### CaMg2As2 (P-3m1): finding the biaxial strain in the (0001) plane that gives the wanted band gap

The question here is which biaxial strain in the (0001) plane gives CaMg2As2 (P-3m1) a band gap of 1.04 eV, within 0.01 eV. I calculated it with LDA in GPAW. I used structures that had already been relaxed with PBEsol. The only settings available for runs are -0.75, 0, +0.75 and +1.5 %.

I started at 0 %, which gives 1.18 eV.
Since the result is too high and I could not yet tell which way to move, I tried −0.75 %: 1.25 eV.
A straight line through the last two runs reaches the target at about +1.50 %. The nearest setting available is +1.5 %, which gives 1.05 eV.
That is within the tolerance, so the search ends here.